Here the question is which crystal among 12 crystals of four elements reaches a minimum direct gap of 3.048 eV, within 0.100 eV. We calculate the minimum direct gap candidate by candidate with PBE in SIESTA. From earlier calculations we know the formation energy of each candidate, and these values are collected in the table that follows.

```
candidate           formation energy (eV/atom)
Al2Ga3InN6 (Cm)                          -0.77
HfAl2PbO6 (P4/mmm)                       -2.49
LaMgScO4 (I4mm)                          -3.02
ScTa2AlO8 (I-4)                          -3.04
Na3LiZn2S4 (Imm2)                        -1.00
Sr2ZrHfO6 (Pmm2)                         -3.48
NbAlCd2S6 (R3)                           -0.79
Mg2ZrSnO6 (Fm-3m)                        -2.00
YAlAsP (R3m)                             -0.67
LiTa2AgO6 (R3)                           -2.47
Li2NbSbO6 (R-3)                          -2.05
ZrSnPb2O6 (Pmm2)                         -2.02
```

For crystals of four elements, earlier results suggest that a higher formation energy mostly goes with a smaller minimum direct gap. This trend helps us decide which candidate to try next. The first candidate is YAlAsP, and the calculation gives 1.562 eV. Too low. A crystal with a lower formation energy should bring us closer, so we try Li2NbSbO6 with -2.05 eV/atom, which gives 2.661 eV. A straight line through the last two results puts the target at a formation energy of about -2.54 eV/atom. Of the candidates left, HfAl2PbO6 is closest, at -2.49 eV/atom. It gives 2.997 eV. That makes this crystal the one sought, and no further candidates need to be checked.